This search uses PBE in the unnamed code to find out at which pressure the volume per atom of Nd2NiO4 (I4/mmm) comes to 12.12 Å³, within 0.03 Å³. The available settings are limited to 0, 3, 6 and 9 GPa.

The first run, at 0 GPa, gives 12.77 Å³. 6 GPa comes next, because the value is too high and pressure lowers the volume per atom. This run gives 12.31 Å³. A straight line through the last two runs reaches the target at about 8.5 GPa. The nearest available setting is 9 GPa, which gives 12.11 Å³. Close enough to 12.12 Å³, so no further runs are needed.

The table below lists every run described above, in the order in which it was made.

| pressure (GPa) | volume per atom (Å³) |
|---|---|
| 0 | 12.77 |
| 6 | 12.31 |
| 9 | 12.11 |